Finding the biaxial strain in the plane normal to [001] that gives W (bcc) a chosen volume per atom

In this search, the setting that changes is the biaxial strain in the plane normal to [001], and the goal is a volume per atom of 15.58 Å³ for W (bcc), within 0.02 Å³. All runs use r2SCAN in the unnamed code. Only the following settings can be computed: -3, -2, -1.5, -1 and 0 %.

The first run, at 0 %, gives 15.91 Å³. It is known that stretching a crystal usually gives it more volume. Because the result obtained so far is too high, the next run uses -1.5 %, and it yields 15.62 Å³. The direction was right and the step too small. At -2 %, further along, the result is 15.52 Å³. The target of 15.58 Å³ falls in the gap between two neighbouring settings, -2 % and -1.5 %. Both results stay outside the tolerance, so no setting qualifies. The best available is -1.5 %, giving 15.62 Å³, while a straight-line estimate between the two points to about -1.70 %.